For AlN (wurtzite), I'm looking for the strain along [0001] under uniaxial stress that gives a transverse strain of 0.207 % ± 0.040 %, using PBEsol in CP2K 2026.2. The runs are limited to the following settings: -2, -1, +1 and +2 %.

Starting at +2 % gives −0.369 %. The value so far is too low. Since a crystal that is stretched in one direction usually shrinks across it, the next run goes to −1 %, which gives 0.209 %. Good enough. The search ends here, after two runs in total.